The question addressed here is at which biaxial strain in the (010) plane the density of Ag2PdO2 (Immm) comes to 8.497 g/cm³ within 0.020 g/cm³. Calculations with PET-MAD-S 1.6 in UPET 0.3.1 provide the answer. Calculations are available only at the settings -2, -1, 0, +1 and +2 %.

The first run, at -1 %, gives 8.701 g/cm³. The value obtained so far is too high. Since stretching a crystal usually lowers its density, the next run uses +1 %, which gives 8.484 g/cm³. This value lies within the tolerance of the target, so the search stops here. An interpolation between the runs gives about +0.88 % for a value of precisely 8.497 g/cm³.